At which biaxial strain in the (0001) plane does the density of GaSe (R3m) reach 4.916 g/cm³, within 0.010 g/cm³? Calculations with r2SCAN+D3(BJ) in VASP 6.6.1 are used to answer this question. Calculations are available only at the following settings: -2, -1, 0, +1 and +2 %.

Starting at +1 % gives a value of 4.976 g/cm³.

It is well established that stretching a crystal usually lowers its density. As the current result was too high, the setting +2 % was the sensible next choice, and it returned 4.920 g/cm³. The value is acceptably close to 4.916 g/cm³, and no further runs are required.